## Search among crystals that contain aluminium for a target shear modulus

Target: a shear modulus of 117 GPa, within 4 GPa. Candidates: 12 crystals that contain aluminium. Method: PET-OMat-S+D3(BJ) in UPET, one candidate per run.

Values of volume per atom for each candidate, from earlier calculations, are listed below.

| candidate | volume per atom (Å³) |
|---|---|
| Y2ScAlN4 (P2/m) | 12.1 |
| Al8Se5S3 (Cm) | 23.4 |
| AlN (NiAs type) | 8.4 |
| AlGa4InAs6 (R3) | 23.8 |
| AlB2AsP2 (Imm2) | 14.7 |
| Sc2AlIn2N5 (Cm) | 11.2 |
| Al3In3Bi3AsP2 (Cm) | 29.2 |
| Al2InSb2As (Cm) | 28.6 |
| Al5GaSb2As4 (P1) | 24.8 |
| Al3Ga2InP6 (Pm) | 21.0 |
| Al2Ga4Se3S3 (Cm) | 23.0 |
| AlGa2In3Sb6 (P3m1) | 32.0 |

In earlier results for crystals that contain aluminium, volume per atom and shear modulus mostly change in opposite directions. Candidates are chosen accordingly.

First run: Al3In3Bi3AsP2, with a shear modulus of 25 GPa. Since the value is below the target, AlB2AsP2 is chosen next for its smaller volume per atom of 14.7 Å³. It yields 79 GPa. The result falls short of the target. The next candidate has a smaller volume per atom: AlN (8.4 Å³), which gives 190 GPa. A straight line through the last two results puts the target at a volume per atom of about 12.5 Å³. Of the remaining candidates, Y2ScAlN4 comes nearest (12.1 Å³), and it gives 115 GPa. The crystal therefore matches the target, and no further candidates are needed.